Among 11 films that contain phosphorus, the search looks for one whose electron affinity comes to 4.037 eV, give or take 0.050 eV, calculating candidates one by one with HSE06@PBE in GPAW. The geometry of each crystal came from an earlier relaxation with PBEsol, a method other than the one used for the values here. Each candidate's band gap has been calculated before, and those values are collected below.

| candidate | crystal structure | film | band gap (eV) |
|---|---|---|---|
| K2Be2AsP(11-20) | P-6m2 | 5.7 Å | 2.17 |
| InB3P4C8(110) | – | 11 Å, In at the surface | 0.70 |
| Al5As4P(100) | I-4 | 13.4 Å | 0.74 |
| InP(110) | zinc blende | 16.6 Å | 1.68 |
| BeSnP2(110) | I-42d | 5.7 Å | 0.60 |
| MgSiP2(110) | I-42d | 12.2 Å | 1.90 |
| Ga3AsP2(100) | Imm2 | 3.9 Å | 2.44 |
| Al5InAs3P3(010) | Cm | 17.9 Å | 1.58 |
| Ga4InAs2P3(010) | Cm | 4.0 Å | 2.39 |
| AlInAsP(11-20) | P3m1 | 8.1 Å | 2.11 |
| Sr2InPO6(110) | Fm-3m | 8.2 Å | 1.73 |

For films that contain phosphorus, previous calculations show that those with a larger band gap usually have a smaller electron affinity, and the search makes use of this trend. For Sr2InPO6(110), the first crystal tried, the result is 4.678 eV. Since the value is above the target, the search moves to a crystal with a larger band gap, namely Ga4InAs2P3(010) (2.39 eV), which gives 3.392 eV. Joining the last two results with a straight line points to a band gap of about 2.06 eV. Among those still untried, AlInAsP(11-20) (2.11 eV) is nearest, and its result is 3.574 eV. Being too low, the result points towards a smaller band gap, so MgSiP2(110) is tried next. Its band gap is 1.90 eV, and it yields 4.041 eV. The result sits close enough to the target to settle the matter, and the search ends with this crystal after four runs.